At which pressure does the lattice parameter a of SrCaO2 (R-3m) reach 3.5247 Å, within 0.0030 Å? Calculations with PBE in VASP answer this. For this question the available settings are 0, 2, 4 and 6 GPa, and the answer must be drawn from among them.

We begin at 0 GPa and obtain 3.5508 Å. The value so far is too high. Since pressure usually shortens the lattice parameters, the next setting lies on the side that corrects this, and it is 4 GPa. It gives 3.5039 Å.

A straight line through the last two points meets the target at about 2.2 GPa. The nearest available setting, 2 GPa, yields 3.5263 Å. This lies within the tolerance of the target, so the search ends after three runs.

Taken together, the runs just described form the sequence shown in the table below.

| pressure (GPa) | a (Å) |
|---|---|
| 0 | 3.5508 |
| 4 | 3.5039 |
| 2 | 3.5263 |